# Finding the pressure that gives Ba2TiPbO6 (P4/mmm) a chosen band gap

This entry seeks the pressure at which Ba2TiPbO6 (P4/mmm) has a band gap of 0.52 eV. A deviation of 0.02 eV is accepted. The runs use r2SCAN in the unnamed code. Only the settings 0, 2.5, 5, 7.5 and 10 GPa are available for runs.

The search starts at 0 GPa. The value there is 0.42 eV. The first setting tried was the outermost one available. The value it produced was too low. Only one direction is left open. The next run uses 2.5 GPa and returns 0.52 eV. The tolerance is met. The search is complete after two runs.